The question is which of 14 crystals with the Heusler structure that contain aluminium reaches an elastic constant C11 of 73.95 GPa, within 10.00 GPa. We answer it by calculating one candidate after the other with PET-OMat-S in UPET. Earlier calculations give the following values of volume per atom for the candidates.

```
candidate  volume per atom (Å³)
Al2FeRh                    12.6
Li2AlAg                    15.4
AlGaRu2                    13.7
Al2CoIr                    12.8
AlGaNi2                    12.1
Al2CoRu                    12.6
AlRu2Mo                    14.2
AlNi2Ge                    12.2
Al2NiAg                    14.1
TiAl2Ag                    16.4
TaAlRu2                    14.8
AlCu2Ru                    13.0
Li2TiAl                    14.9
ScZr2Al                    21.1
```

To choose the next candidate, we use a trend seen in earlier results for crystals with the Heusler structure that contain aluminium: where the volume per atom is larger, the elastic constant C11 is mostly lower.

First we calculate AlCu2Ru and find 159.11 GPa. This is too high, so we turn to a crystal with a larger volume per atom: TaAlRu2, whose volume per atom is 14.8 Å³. It gives 400.46 GPa. The value for TaAlRu2 lies further from the target, which the rule of thumb did not predict. So the volume per atom is not all that matters, and we go on. Since we are above the target, we choose a crystal with a larger volume per atom. ScZr2Al, at 21.1 Å³, gives 68.81 GPa. This crystal meets the requirement, which completes the search.